# Reaching a target mean nearest-neighbour distance in CoNi4Si10 (C2/m) by adjusting the strain along [001] under uniaxial stress

We want to find the strain along [001] under uniaxial stress at which CoNi4Si10 (C2/m) has a mean nearest-neighbour distance of 2.2961 Å, give or take 0.0020 Å. To find it, we run r2SCAN calculations in VASP 6.6.1. The available settings are limited to -3, -2, -1 and 0 %.

The first run, at 0 %, gives 2.3038 Å. Our current value is too high, and stretching a crystal usually moves its atoms apart. The search therefore moves to -2 %, which gives 2.2847 Å.

The last two runs, joined by a straight line, put the target at roughly -0.8 %. At -1 %, the closest setting to that, the result is 2.2954 Å. The result is close enough to the target, so we are done after three runs.